The search for a specified minimum direct gap among crystals of space group Imm2

We look among 11 crystals of space group Imm2 for one with a minimum direct gap of 0.774 eV, within 0.100 eV. The candidates are calculated one after the other with HSE06, using VASP. The calculations use structures that had previously been relaxed with r2SCAN. For each candidate we already know the mean atomic mass, as listed below.

| candidate | mean atomic mass (u) |
|---|---|
| In3AsP2 | 80.2 |
| Al2Ga3N5 | 33.3 |
| Ga2InAs2P | 72.5 |
| BaSrTi2O6 | 41.7 |
| Hg3SeS2 | 124.1 |
| YScInN3 | 48.5 |
| In4Cu4Se7S | 81.1 |
| Zn3SeS2 | 56.5 |
| B3P2N | 18.1 |
| Cd3SeS2 | 80.1 |
| Ga3In2Sb5 | 104.8 |

For crystals of space group Imm2, previous results indicate that the minimum direct gap is mostly smaller where the mean atomic mass is higher. The search makes use of this when choosing the next crystal.

First, Ga3In2Sb5 is calculated, giving 0.486 eV.

Since the value falls short of the target, the next candidate should have a lower mean atomic mass. This is In4Cu4Se7S, at 81.1 u, which yields 0.781 eV.

The result fits the target, so this is the crystal in question. In all, two runs were made.